## Search for a target band gap among crystals of space group R3m

Among 14 crystals of space group R3m, a crystal with a band gap of 2.784 eV, within 0.090 eV, was sought by calculating the band gap of one candidate after another with HSEsol in VASP 6.6.1. All calculations start from geometries that had been relaxed with PBEsol.

The candidates are listed below together with their known mean atomic masses.

| candidate | mean atomic mass (u) |
|---|---|
| Pb2TeS | 144 |
| SiC | 20 |
| Al5As2P3 | 38 |
| Al4SbAs3 | 57 |
| AlBAs2 | 47 |
| AlBP2 | 25 |
| GaSbTe2S | 96 |
| GeTe | 100 |
| AlGa3P3N | 43 |
| CsGeI3 | 117 |
| MgZnTe2 | 86 |
| AlInP2 | 51 |
| ZnAlInO4 | 39 |
| ZnHgTeSe | 118 |

For crystals of space group R3m, earlier calculations indicate that the band gap is mostly smaller where the mean atomic mass is higher. The search made use of this.

A calculation for MgZnTe2, the first candidate, yields 2.164 eV. The result lies below the target, and the search moves to a lower mean atomic mass. For AlInP2 (51 u) the calculation yields 1.995 eV. Against the general tendency, AlInP2 lies further from the target, indicating that other factors besides the mean atomic mass play a part. Since the value falls short of the target, the next candidate is SiC, whose mean atomic mass is lower at 20 u. Its result is 2.838 eV. The calculation for SiC yields 2.838 eV, in agreement with the target of 2.784 eV.